We have been determining, by calculation with r2SCAN in VASP, which biaxial strain in the (0001) plane gives Ru4SiGe3 (R3) a volume per atom of 14.19 Å³ to within 0.04 Å³. Only the settings -2, -1, 0, +1 and +2 % were available for runs, and no values between them have been computed.

The search opened with a run at 0 %, which gave 14.01 Å³. Since stretching a crystal usually gives it more volume, and the value found so far was too low, the search shifted to +2 %, where the result was 14.42 Å³. Drawing a straight line through the two most recent results puts the target near +0.9 %. We therefore chose +1 %, which is as close as the settings allow, and found 14.21 Å³. That is close enough to the target of 14.19 Å³, and no further runs were needed.